# Finding a crystal with a set transverse speed of sound among crystals of three elements

We searched 11 crystals of three elements for a transverse speed of sound of 3.8 km/s within 0.1 km/s, running SevenNet-0 in SevenNet 0.13.0 on one candidate at a time. The table below lists the volume per atom of each candidate from earlier calculations.

| candidate | volume per atom (Å³) |
|---|---|
| Li7InO4 (C2/m) | 12.944 |
| Sr2SbF (P4/mmm) | 30.038 |
| Zr6TiTe2 (P-62m) | 22.399 |
| MnRuSn4 (I422) | 20.429 |
| Zr3Hf2N5 (I4/mmm) | 12.057 |
| SnSiO4 (I4_1/amd) | 11.077 |
| NiPt3S4 (Pmmm) | 18.380 |
| ZrSi5C6 (P3m1) | 11.376 |
| Fe2CoNi5 (Pmmm) | 11.054 |
| Si2GeO6 (Cm) | 9.046 |
| RbNiF3 (cubic perovskite) | 14.171 |

The choice was guided by earlier results for crystals of three elements: a larger volume per atom mostly went with a lower transverse speed of sound.

1. For the first candidate, Zr6TiTe2, the transverse speed of sound came out as 1.9 km/s.
2. The result was below the target, so Li7InO4 came next, at a smaller volume per atom of 12.944 Å³. It gave 2.0 km/s.
3. The value fell short of the target, so we moved to a smaller volume per atom and took Si2GeO6 (9.046 Å³), which gave 5.0 km/s.
4. A straight line through the last two results put the target at a volume per atom of about 10.605 Å³. Of those left, Fe2CoNi5 came nearest, at 11.054 Å³, and gave 2.4 km/s.

The search closed after four runs without a result. Judged by the values obtained and the rule guiding the search, the volume per atom sought lay between 9.046 Å³ and 11.054 Å³. None of the candidates not yet computed fell within those limits. The closest value was 5.0 km/s, for Si2GeO6.